## Selecting from crystals of space group P4/mmm that contain silicon a crystal with a required mean nearest-neighbour distance

Which of 11 crystals of space group P4/mmm that contain silicon has a mean nearest-neighbour distance of 2.470 Å, within 0.030 Å? To find out, the mean nearest-neighbour distance was calculated for one candidate after another with PBEsol in VASP. Below is a table of the candidates with their mean atomic mass, which is already known.

```
candidate  mean atomic mass (u)
HfCo2Si                   81.11
CoSiGe                    53.22
HfVSiC                    67.38
CoIrSi2                   76.83
CoSi                      43.51
Mn6SiSnC2                 50.04
SiSnSb2                   97.58
CsLaSi2O6                 42.40
ZrSiO4                    30.55
TaNbSi4                   64.37
ZrSiGe2O6                 36.06
```

Among crystals of space group P4/mmm that contain silicon, previous results show that the mean nearest-neighbour distance is mostly larger where the mean atomic mass is higher, so the choice was guided by the mean atomic mass. The calculation for CoSi, the first candidate, gives 2.388 Å. The value is below the target, so the next candidate has a higher mean atomic mass. This is Mn6SiSnC2 (50.04 u), which gives 2.037 Å. Mn6SiSnC2 gives a result further from the target, which goes against the rule of thumb and shows that the mean atomic mass is not all that counts. The search continues below. Since the result is too low, I moved to CoIrSi2, whose mean atomic mass is higher at 76.83 u, and this gives 2.439 Å. Based on a straight line through the last two results, the mean atomic mass needed is about 78.90 u. The closest remaining candidate is HfCo2Si (81.11 u), giving 2.459 Å. This lies close enough to the target of 2.470 Å, so the search ended with this crystal after four runs.